## Exercise: setting the lattice parameter c of GaAs (NiAs type) by changing the pressure

The goal is to find the pressure that brings the lattice parameter c of GaAs (NiAs type) to 6.434 Å, with a tolerance of 0.010 Å. Each run is a GFN1-xTB calculation in tblite 0.8.0. The available runs cover 0, 4, 8 and 12 GPa, and no other settings.

At 4 GPa, the first calculation gives 6.465 Å. We move to 12 GPa, since the value so far is too high and pressure usually shortens the lattice parameters. This run gives 6.327 Å. With the target bracketed by 4 GPa and 12 GPa, the next setting is 8 GPa. It gives 6.392 Å. The search ends without a match. The target of 6.434 Å lies between the results for 4 GPa and 8 GPa, which are neighbours among the available settings, and both miss the tolerance. Of the two, 4 GPa comes closest with 6.465 Å. Drawing a straight line between them puts the target at about 5.7 GPa.